We searched for the strain along [010] under uniaxial stress that brought the density of BaSrRu2O6 (Imm2) to 7.06 g/cm³, within 0.01 g/cm³, using PBEsol calculations in VASP 6.6.1. The available settings were -1.5, 0, +1.5 and +3 %, and no runs were made at other values.

At +3 %, the first calculation gave 6.96 g/cm³. The value at that point was too low. Since stretching a crystal usually lowers its density, the next run used +1.5 %, which gave 7.01 g/cm³. A straight line through the last two runs reached the target at about 0.0 %. The nearest available setting was 0 %, which gave 7.06 g/cm³. This was within the tolerance, and the search ended there.

All runs made so far are collected in the following table in the order they were carried out.

| strain (%) | density (g/cm³) |
|---|---|
| 3 | 6.96 |
| 1.5 | 7.01 |
| 0 | 7.06 |